## Among crystals that contain indium, one crystal with the wanted maximum zone-centre phonon frequency without LO shift

The aim is to find, among 9 crystals that contain indium, one with a maximum zone-centre phonon frequency without LO shift of 648.93 cm⁻¹ within 20.00 cm⁻¹. Candidates are calculated one at a time with PBE in VASP.

The table below lists the volume per atom for each candidate, taken from earlier calculations.

```
candidate     structure  volume per atom (Å³)
GaIn2P3            Imm2                  24.5
In3Ni2Au           Cmmm                  19.4
Cs2InAuBr6        Fm-3m                  34.9
InAs        zinc blende                  29.6
ZnInNiP            P3m1                  17.6
AlInBiAs             Pm                  31.1
Al3Ga2InN6         P31m                  11.8
In3AsPN              Cm                  23.4
GaInBi2O6         P-6m2                  14.9
```

For crystals that contain indium, previous results indicate that the maximum zone-centre phonon frequency without LO shift is mostly lower where the volume per atom is larger. Candidates are chosen accordingly.

First, GaIn2P3 is calculated, giving 346.18 cm⁻¹. This is too low, so a crystal with a smaller volume per atom is taken next: Al3Ga2InN6, whose volume per atom is 11.8 Å³. It gives 681.03 cm⁻¹. Drawing a straight line through the two latest results gives a volume per atom of about 13.0 Å³. GaInBi2O6, with 14.9 Å³, is closest among those left and yields 636.95 cm⁻¹. This matches the target of 648.93 cm⁻¹ within the tolerance, so the search is complete.